Among 10 crystals of space group Pm, a crystal with an effective hole mass of 0.236 mₑ (tolerance 0.030 mₑ) is sought. Candidates are calculated one after the other with PBE+D3(BJ) using VASP 6.6.1.

In the following table, the band gap known from earlier calculations is shown for each candidate.

| candidate | band gap (eV) |
|---|---|
| Sb2AsPO8 | 2.98 |
| ZrHfSn2S8 | 0.85 |
| Ga4Te2SeS | 0.49 |
| Bi4S4Br3Cl | 1.87 |
| WMo3Te2Se4S2 | 0.71 |
| TaReS4 | 0.59 |
| W3MoTe2Se5S | 0.57 |
| W4Se7S | 0.85 |
| Ga4In4Se7S | 0.44 |
| InBi2SbTe4S2 | 0.36 |

In earlier results for crystals of space group Pm, the band gap and the effective hole mass mostly rise together: a larger band gap is accompanied by a larger effective hole mass. The choice of candidates follows this trend.

The search is begun with W3MoTe2Se5S, for which 0.992 mₑ is obtained.

The value exceeds the target. Next, InBi2SbTe4S2 is chosen for its smaller band gap (0.36 eV), and 0.203 mₑ is obtained.

A straight line through the last two results puts the target at a band gap of about 0.37 eV. Of the candidates left, Ga4In4Se7S comes nearest, at 0.44 eV. It gives 0.160 mₑ.

For Ga4In4Se7S, the rule of thumb fails, as the result departs from the target. Other factors besides the band gap must play a part, and the search proceeds. Since the result is too low, a larger band gap is required. The candidate Ga4Te2SeS (0.49 eV) gives 0.234 mₑ.

The crystal looked for is thus identified, its result matching the target of 0.236 mₑ.